## Solution: choosing among crystals of space group P4/mmm by transverse speed of sound

Using r2SCAN in VASP 6.6.1, we calculate the transverse speed of sound of 15 crystals of space group P4/mmm one by one until we find a transverse speed of sound of 3.5 km/s within 0.1 km/s. Below is the mean atomic mass of each candidate, known before the search starts.

```
candidate  mean atomic mass (u)
Al2RhRu                    64.5
HfTaSi2                   103.9
ZrTiPb2O6                  64.9
MnSi2                      37.0
MnAl2                      36.3
Li6BiAs                    40.7
HfAl                      102.7
SrMgO2                     36.0
ZrCrN2                     42.8
HfSF2                      62.1
HgCdTe2                   142.1
NiPt2Sn                   141.9
ScMnS2                     41.0
K2PtCl4                    59.3
RbMg4As2P                  45.4
```

In earlier work on crystals of space group P4/mmm, crystals with a higher mean atomic mass mostly had a lower transverse speed of sound. We rely on this trend, within crystals of space group P4/mmm, to pick the next candidate.

The first candidate is NiPt2Sn, and its transverse speed of sound comes out as 2.2 km/s. With the value too low, the next choice is HfTaSi2, which has a lower mean atomic mass of 103.9 u and gives 2.6 km/s. As the value falls short of the target, the next candidate is chosen with a lower mean atomic mass. This is ZrTiPb2O6 (64.9 u), which yields 3.4 km/s. So this is the crystal we were looking for.